At which biaxial strain in the (001) plane does the mean nearest-neighbour distance of SrO (rock salt) come to 2.485 Å, within 0.004 Å? I used PBEsol calculations in Quantum ESPRESSO to find out. Only the settings -3, -2, -1 and 0 % are open to calculation here.

My first run was at 0 %, and the result is 2.561 Å. So far the value is too high. Since stretching a crystal usually moves its atoms apart, I moved to -2 %, which gives 2.510 Å. A straight line through the two latest runs points to about -3.0 %. The nearest available setting is -3 %, where I obtained 2.485 Å. The result meets the target of 2.485 Å within the tolerance, so the search ends after three runs.